## Finding the biaxial strain in the (0001) plane at which HfTiMn2O6 (R3) reaches a given in-plane stress

At which biaxial strain in the (0001) plane does the in-plane stress of HfTiMn2O6 (R3) reach 1.47 GPa, within 0.30 GPa? LDA calculations in VASP answer this. Calculations are available only at the following settings: -1, -0.5, +0.5 and +1 %.

The first run, at −1 %, gives −2.70 GPa. It is known that more stretching needs more tensile stress. As the value is too low, the search moves to −0.5 % and obtains −1.35 GPa. Drawing a straight line through the last two results puts the target near +0.54 %. At +0.5 %, the nearest setting, the value is 1.40 GPa. That meets the target: at +0.5 % the value is 1.40 GPa, after three runs.